Target elastic constant C33: a search among crystals of space group P4/mmm

The question is which of 11 crystals of space group P4/mmm has an elastic constant C33 of 267.58 GPa, within 8.00 GPa. We calculate the elastic constant C33 one candidate at a time with SevenNet-l3i5 in SevenNet.

The mean nearest-neighbour distance for each candidate is already known from earlier calculations:

| candidate | mean nearest-neighbour distance (Å) |
|---|---|
| Co2NiSn | 2.6267 |
| Sr6GaBiO2 | 2.7995 |
| TiAl6W | 2.6993 |
| La6ZnAlC2 | 2.8034 |
| TiTaMo6 | 2.7517 |
| Cd2TeS | 2.9051 |
| Ho2ZnPd | 3.0453 |
| Fe5Co4Pt | 2.4016 |
| Co7W | 2.5138 |
| Sr2AlBiO6 | 2.1236 |
| Fe7Pd6Pt | 2.6636 |

Among crystals of space group P4/mmm, those with a larger mean nearest-neighbour distance mostly have a lower elastic constant C33, judging by earlier results. That shapes which candidate we try.

For the first candidate, Ho2ZnPd, the elastic constant C33 is 100.43 GPa.

Below target, so on to Co7W, where the mean nearest-neighbour distance is smaller (2.5138 Å). It gives 270.26 GPa.

That matches the target of 267.58 GPa, and the search ends with this crystal.